Finding the biaxial strain in the (100) plane that gives FeNiPdPt (Pmmm) a chosen in-plane stress

The aim is to find the biaxial strain in the (100) plane at which FeNiPdPt (Pmmm) has an in-plane stress of 2.4 GPa, within 0.6 GPa. The runs were made with PBEsol in VASP. Only the settings -2.4, -1.2, +1.2 and +2.4 % are available for runs.

A first run is made at +2.4 %. It gives 5.2 GPa.

It is known that more stretching needs more tensile stress. As the value obtained so far is too high, the search moves to +1.2 %, and the result there is 2.8 GPa.

This is close enough to the target to fall within the tolerance, and the search finishes with two runs.